### The band gap of crystals of space group Immm and the search for a target value

The question is which of 12 crystals of space group Immm has a band gap within 0.2 eV of 8.9 eV. Calculations with PBE0@PBE in GPAW are made for one candidate after another. Before these calculations, all structures were relaxed with PBEsol.

The candidates and their known mean atomic masses are listed below.

| candidate | mean atomic mass (u) |
|---|---|
| Zr2HfO6 | 51 |
| Ca2BeF6 | 23 |
| HfGe3O8 | 44 |
| AlGa2N3 | 35 |
| Si3SnO8 | 28 |
| MgPb2Se2S | 105 |
| Li5BrCl4 | 26 |
| Mg3Zn2O5 | 28 |
| Na4AgCl5 | 38 |
| Na9Sb2P | 40 |
| ZrHf2SnO8 | 58 |
| Na9SbP2 | 33 |

Within crystals of space group Immm, earlier results show a trend. Those whose mean atomic mass is higher mostly have a band gap that is smaller. This trend guides which candidate is taken next. The first candidate is Na4AgCl5. Its band gap comes out as 5.0 eV. Since the result is too low, Li5BrCl4 is chosen next for its lower mean atomic mass of 26 u. It yields 7.7 eV. Being below the target, this calls for a candidate with a lower mean atomic mass. Ca2BeF6, at 23 u, gives 8.9 eV. This value is within the tolerance. The search thus ends after three runs with this crystal.